The question is which of 8 crystals that contain lead has a mean nearest-neighbour distance of 3.21 Å, within 0.04 Å. The mean nearest-neighbour distance is calculated one candidate at a time with PET-MAD-S 1.6 in UPET.

Each candidate's mean atomic mass is already known. The table below shows these values.

| candidate | mean atomic mass (u) |
|---|---|
| Mg2Pb3SeS4 (Imm2) | 87.74 |
| Cs2SnPbCl6 (P4/mmm) | 80.44 |
| Pb3SeS2 (C2/m) | 127.45 |
| LiPbF3 (cubic perovskite) | 54.23 |
| Ca2Ge3Pb3 (P-4m2) | 114.96 |
| Mg2SnPb2S5 (R3m) | 74.20 |
| ZnPb2H6 (I4/mmm) | 53.98 |
| Hf5Ge3PbC3 (P3m1) | 112.80 |

For crystals that contain lead, earlier results link the mean atomic mass and the mean nearest-neighbour distance. Where the mean atomic mass is higher, the mean nearest-neighbour distance is mostly larger. This guides the selection.

1. The calculation for Mg2Pb3SeS4 comes first. It yields 2.75 Å.
2. Too low, so we move to a higher mean atomic mass. The candidate is Ca2Ge3Pb3, at 114.96 u. The calculation yields 3.23 Å.

This crystal meets the requirement. The search ends after two runs.